We want to find the shear strain between [1-100] and [0001] at which La2AlGaNi8 (P-6m2) has a mean nearest-neighbour distance of 2.4944 Å, within 0.0020 Å. To find it, we use calculations with PET-OMat-S, carried out in UPET. Calculations are available only at the following settings: 0, +2.25, +4.5 and +6.75 %.

At +6.75 %, the first calculation gives 2.4786 Å. Since the first run already sat at one end of the range of settings and its value was too low, the remaining candidates all lie on one side of it. Of these, +4.5 % comes next, and it gives 2.4952 Å.

With this, the target of 2.4944 Å is met within the tolerance, and the search is complete. Interpolated between the runs, the value would equal 2.4944 Å at about +4.61 %.